Which of 12 films with (11-20) faces has an ionisation energy of 4.722 eV, to within 0.100 eV? The ionisation energy is obtained candidate by candidate from PBE calculations in VASP. The crystal structures were relaxed beforehand with PBEsol. Each candidate's band gap has been determined in earlier calculations. The values are as follows.

| candidate | crystal structure | film | band gap (eV) |
|---|---|---|---|
| LiNbO3(11-20) | R3c | 7.7 Å | 2.9 |
| GaInSb2(11-20) | R3m | 4.5 Å | 1.0 |
| Ge2SnS3(11-20) | P3m1 | 5.8 Å | 0.5 |
| NaBiS2(11-20) | R-3m | 6.0 Å | 0.5 |
| Sr2PH(11-20) | P3m1 | 6.6 Å | 1.1 |
| ZnTe(11-20) | wurtzite | 10.7 Å | 2.0 |
| CdSnO3(11-20) | R-3 | 8.2 Å | 1.3 |
| Cd2SeS(11-20) | P3m1 | 10.5 Å | 1.6 |
| HgSe(11-20) | wurtzite | 4.3 Å | 1.4 |
| LiGaO2(11-20) | R-3m | 7.3 Å | 2.5 |
| LaOF(11-20) | R-3m | 4.0 Å | 3.7 |
| AlGaInAs3(11-20) | P3m1 | 4.1 Å | 1.7 |

In earlier work on films with (11-20) faces, crystals with a larger band gap were mostly found to have a higher ionisation energy. The search uses this tendency to select candidates.

HgSe(11-20) is taken first and gives 5.406 eV. As the result exceeds the target, the next candidate has a smaller band gap. This is GaInSb2(11-20), at 1.0 eV, which gives 4.783 eV. The result matches the target of 4.722 eV within the tolerance, so this is the crystal that was looked for.